Using SIESTA and PBE+D3(BJ), we search for the pressure at which CaMg3H8 (Immm) reaches an effective electron mass of 0.59 mₑ within 0.01 mₑ. Calculations are available only at the following settings: 0, 1.5, 3, 4.5 and 6 GPa.

A first calculation at 0 GPa returns 0.67 mₑ. Here the first result is too high, and it came from an extreme setting. That leaves settings on one side only. Taking 3 GPa next, we obtain 0.61 mₑ.

A straight line through the last two runs reaches the target at about 4.0 GPa. The nearest available setting is 4.5 GPa, which gives 0.59 mₑ. We have reached the target of 0.59 mₑ within the tolerance, so we stop.